Among 11 crystals of four elements, one with a minimum direct gap of 0.4 eV (tolerance 0.1 eV) is sought. Each candidate is calculated in turn at the r2SCAN level in VASP. Values of formation energy for each candidate, from earlier calculations, are listed below.

```
candidate   structure  formation energy (eV/atom)
Si2Sn2SO7          Cm                       −1.96
GaCd2AgS4      Pmn2_1                       −0.72
GaBAsN         Pmn2_1                       −0.34
K3TaV2O9       P4/mmm                       −2.53
Cd6TeSe2S3         Cm                       −0.73
Al2InBiP2          Cm                       −0.36
KAgSnF6         F-43m                       −2.51
Zn2Ge2Sb3P         C2                       −0.08
TiSiN2O            Cc                       −1.93
K2PdBr3Cl        Amm2                       −1.49
BaCa2Ti3O9       Cmmm                       −3.43
```

Earlier results show that minimum direct gaps of crystals of four elements mostly fall as their formation energies rise. The choice of candidates follows this.

For TiSiN2O, the first candidate, the calculated minimum direct gap is 2.8 eV. Above target. Next is Zn2Ge2Sb3P, with a higher formation energy (−0.08 eV/atom). Result: 0.4 eV. With this result the target of 0.4 eV is met. This is the crystal sought.